Tuning the density of ZrHfC2 (R-3m) through the biaxial strain in the (0001) plane

Using LDA in Quantum ESPRESSO, we search for the biaxial strain in the (0001) plane at which the density of ZrHfC2 (R-3m) equals 10.10 g/cm³ to within 0.03 g/cm³. The only settings at which we can run the calculation are -2, -1, 0, +1 and +2 %.

Starting at 0 %, we obtain 9.96 g/cm³.

To correct a value that is too low, we use the fact that stretching a crystal usually lowers its density. It points to -2 % as the next setting, for which we find 10.25 g/cm³.

A linear estimate from the last two runs places the target near -1.0 %. The nearest setting we can use is -1 %, and there the calculation gives 10.10 g/cm³.

That falls within the tolerance, so no further runs are needed, and the search is complete after three runs.